The search covered 12 crystals that contain gallium, and the aim was a phonon-limited hole mobility at 300 K of 307.77 cm²/(V s), within 10.00 cm²/(V s). The phonon-limited hole mobility at 300 K was obtained for each candidate in turn with r2SCAN in VASP. For the mobility, the bands were fitted to HSE06 in VASP, and the electron–phonon couplings come from a GGA in Quantum ESPRESSO. For each candidate, the band gap was available from previous calculations, as the table shows.

| candidate | structure | band gap (eV) |
|---|---|---|
| GaSiCN | P3m1 | 3.32 |
| GaAl3N4 | P-43m | 4.00 |
| LiGaC | half-Heusler | 1.28 |
| Al2GaInN4 | Amm2 | 2.13 |
| Ga2BP3 | I-4m2 | 0.91 |
| AlGaBP3 | P3m1 | 1.28 |
| AlGa2AsP2 | I-4m2 | 1.77 |
| Al2GaN3 | Imm2 | 3.83 |
| GaN | P4_2/mnm | 2.30 |
| AlGa2As3 | P3m1 | 1.24 |
| TaGaPt | half-Heusler | 1.26 |
| Al2GaP3 | I-4m2 | 1.91 |

Among crystals that contain gallium, a larger band gap had mostly gone with a lower phonon-limited hole mobility at 300 K in earlier results. The choice of candidates followed this trend.

For AlGa2AsP2, the first candidate, the phonon-limited hole mobility at 300 K was 294.57 cm²/(V s).

Too low a value led to LiGaC, whose band gap of 1.28 eV was smaller. The calculation gave 194.72 cm²/(V s).

Contrary to the rule of thumb, LiGaC gave a value further from the target. The band gap was thus not the only factor, and the search continued. Since the result was too low, the search moved to Ga2BP3, a crystal with a smaller band gap of 0.91 eV. Its value was 616.79 cm²/(V s).

A linear estimate from the last two results placed the target near a band gap of 1.18 eV. The closest remaining candidate was AlGa2As3, with 1.24 eV, which gave 314.49 cm²/(V s).

With this, the crystal in question had been found, and the search concluded.